To find out which share of Sn replaced by Ge gives SiSnC2 (R3m) a density of 5.3 g/cm³, within 0.1 g/cm³, we carry out a series of PET-OMat-S calculations in UPET. Calculations are available only at the following settings: 0, 25, 50, 75 and 100 %.

We begin at 25 % and obtain 5.1 g/cm³. Being below the target, this result calls for a second run to find the trend. At 50 % we obtain 5.0 g/cm³. The result moved the wrong way, so the next run lies on the other side, at 0 %, and gives 5.3 g/cm³. With that, the target is met within the tolerance, and the search ends.